For Cd4TeSe3 (P3m1), the strain along [0001] under uniaxial stress was sought at which the mean nearest-neighbour distance equalled 2.655 Å to within 0.002 Å. All runs used bond-order in LAMMPS. No runs could be made outside the settings -3, -1.5, 0, +1.5 and +3 %.

The starting point was 0 %. The result was 2.634 Å.
It was known that stretching a crystal usually moves its atoms apart. As the current value was too low, the search moved to +3 %, which gave 2.656 Å.
This was within the tolerance, and the search ended after two runs.